For TiSi (Cmmm), the aim is a Fermi velocity of 4.503 ×10⁵ m/s, within 0.010 ×10⁵ m/s, by adjusting the strain along [010] under uniaxial stress. Each run is calculated with WC in Elk. All structures used here had previously been relaxed with PBE. Runs could be performed at -1, 0, +1 and +2 % and at no other settings.

A first calculation at 0 % gives 4.472 ×10⁵ m/s. The value is too low, but one run cannot show the direction. A second run at +1 % gives 4.402 ×10⁵ m/s.

The step moved away from the target. On the other side, at −1 %, the result is 4.509 ×10⁵ m/s. This falls within the tolerance, which concludes the search. An interpolation between the runs places exactly 4.503 ×10⁵ m/s at about −0.84 %.

The table below summarizes every run, arranged in the sequence in which it was performed.

| strain (%) | mean Fermi velocity (×10⁵ m/s) |
|---|---|
| 0 | 4.472 |
| 1 | 4.402 |
| −1 | 4.509 |